The question is which of 14 crystals of four elements has a minimum direct gap of 1.88 eV, within 0.05 eV. The minimum direct gap is calculated with PBEsol+D3 in GPAW 26.7.0, one candidate at a time. The crystal structures had been relaxed with PBEsol before these calculations. For each candidate, the mean atomic mass is already known. It is given below.

<table>
<tr><th>candidate</th><th>structure</th><th>mean atomic mass (u)</th></tr>
<tr><td>Cs2InAgF6</td><td>Fm-3m</td><td>60.2</td></tr>
<tr><td>AlGaIn2O6</td><td>R3</td><td>42.2</td></tr>
<tr><td>Zn3SnSe2S2</td><td>Cmm2</td><td>67.1</td></tr>
<tr><td>Cs2Pb2Br3Cl3</td><td>P4mm</td><td>102.6</td></tr>
<tr><td>MgIn2Se2S2</td><td>C2</td><td>68.0</td></tr>
<tr><td>Al2GaInSe6</td><td>Pm</td><td>71.2</td></tr>
<tr><td>MgAlGaO4</td><td>Imma</td><td>26.4</td></tr>
<tr><td>MgGa2Se2S2</td><td>C2</td><td>55.1</td></tr>
<tr><td>AlGaHgSe4</td><td>I-4</td><td>87.6</td></tr>
<tr><td>Zn2Al3InO8</td><td>Cm</td><td>32.5</td></tr>
<tr><td>KCuH2O2</td><td>C2</td><td>22.8</td></tr>
<tr><td>Zn3CdSe2S2</td><td>Cmm2</td><td>66.3</td></tr>
<tr><td>Cs2Pb2Br3Cl3</td><td>Pmmm</td><td>102.6</td></tr>
<tr><td>RbCuH2O2</td><td>C2</td><td>30.5</td></tr>
</table>

The choice of candidates relies on earlier results for crystals of four elements. There, the minimum direct gap mostly falls as the mean atomic mass rises. Those with a higher mean atomic mass mostly have a smaller minimum direct gap.

The first calculation is for AlGaHgSe4. The result is 1.35 eV. The result falls short. The search moves to a lower mean atomic mass. The candidate is MgIn2Se2S2, at 68.0 u. The result is 1.48 eV. Too low. The next pick is MgGa2Se2S2, whose mean atomic mass is lower, at 55.1 u. It gives 2.19 eV. Linear estimate: mean atomic mass of about 60.7 u. Nearest remaining candidate: Cs2InAgF6, at 60.2 u. Result: 1.86 eV. Cs2InAgF6 gives 1.86 eV. This is close enough to 1.88 eV. In total, four runs were made.